# Finding the biaxial strain in the (100) plane that gives ZrHf3N2 (Amm2) a chosen density

At which biaxial strain in the (100) plane does the density of ZrHf3N2 (Amm2) come to 11.293 g/cm³, within 0.030 g/cm³? We determine this with PBE in VASP 6.6.1. Only the settings -1.5, -0.75, 0, +0.75 and +1.5 % are open to calculation.

At 0 %, the first run yields 11.566 g/cm³. The current result is too high. It is known that stretching a crystal usually lowers its density. The search accordingly steps to +0.75 %, where the value becomes 11.437 g/cm³.

A straight line through the two latest results crosses the target near +1.59 %. We therefore calculate at +1.5 %, the nearest setting, and get 11.310 g/cm³. The value falls within the tolerance, and the search concludes here.